Control of density of states near the Fermi level in TaNbCN (P3m1) by biaxial strain in the (0001) plane

We determine, with PBEsol calculations in VASP, the biaxial strain in the (0001) plane that brings the density of states near the Fermi level of TaNbCN (P3m1) to 0.385 states/eV per atom within 0.006 states/eV per atom. The available settings are limited to -2.4, -1.2, 0, +1.2 and +2.4 %.

The first run, at 0 %, gives 0.396 states/eV per atom.

This lies above the target, and the direction is not yet known. The second run, at +1.2 %, gives 0.426 states/eV per atom.

The change took the value away from the target, so -1.2 % is tried next, with 0.368 states/eV per atom.

Between the adjacent settings -1.2 % and 0 % the result crosses 0.385 states/eV per atom, but neither run is within the tolerance. Of the two, 0 % comes closest with 0.396 states/eV per atom. Interpolating linearly, the target would be reached near -0.5 %.